The density of states near the Fermi level of BaSr2Ru3O9 (Cmmm) as a function of the biaxial strain in the (100) plane

The question here is which biaxial strain in the (100) plane brings the density of states near the Fermi level of BaSr2Ru3O9 (Cmmm) to 0.662 states/eV per atom within 0.006 states/eV per atom, and we address it with PBE in VASP 6.6.1. Runs were possible at -4.5, -3, -1.5 and 0 % and at no other settings, which limits the question to these points.

Starting at −3 %, the calculation returns 0.585 states/eV per atom.

That value falls short of the target, but one run alone does not tell which way to move, so we add a run at −4.5 %, which gives 0.663 states/eV per atom. That is close enough to the target of 0.662 states/eV per atom, and the search is complete after two runs.